The question here is at which share of Hf replaced by Nb the bulk modulus of ZrHfCN (P3m1) reaches 238.45 GPa, within 2.00 GPa. We answer it with SevenNet-l3i5 calculations in SevenNet. Keep in mind that calculations can be run only at 0, 33.3, 66.7 and 100 %, so the answer has to be one of these settings.

The search begins at 66.7 %, with a result of 273.37 GPa.

The result lies above the target, but a single run says nothing about the direction. A second run at 0 % gives 237.14 GPa.

With this result inside the tolerance, the search is complete. It took two runs in total.